The target is an effective electron mass of 0.36 mₑ, with a tolerance of 0.02 mₑ. We compute candidates from 10 crystals of space group P-6m2 one after the other, using r2SCAN in the unnamed code.

Earlier calculations give the minimum direct gap for every candidate, as the following table shows.

| candidate | minimum direct gap (eV) |
|---|---|
| Sc2GaInO6 | 3.2 |
| Y2ScAlO6 | 3.6 |
| Ca3SiTe | 0.7 |
| SnSiO4 | 3.6 |
| LaScO3 | 2.4 |
| KSrCO3F | 4.7 |
| LuSc2AlO6 | 4.2 |
| YGaIn2O6 | 2.3 |
| Na6BiSb | 0.6 |
| La2BeAs2Te | 1.9 |

Earlier results for crystals of space group P-6m2 show that those with a larger minimum direct gap mostly have a larger effective electron mass. This guides the choice of the next candidate. We start with Y2ScAlO6. The calculation gives 0.88 mₑ. This is too high, so we take a crystal with a smaller minimum direct gap next: Na6BiSb, whose minimum direct gap is 0.6 eV. It gives 0.08 mₑ. Drawing a straight line through the last two results, we expect the target at a minimum direct gap of about 1.6 eV. The nearest candidate left is La2BeAs2Te (1.9 eV), which yields 0.71 mₑ. To lower the result, we pick Ca3SiTe, whose minimum direct gap is smaller at 0.7 eV. The calculation gives 0.35 mₑ. With its value inside the tolerance around the target of 0.36 mₑ, this crystal completes the search after four runs.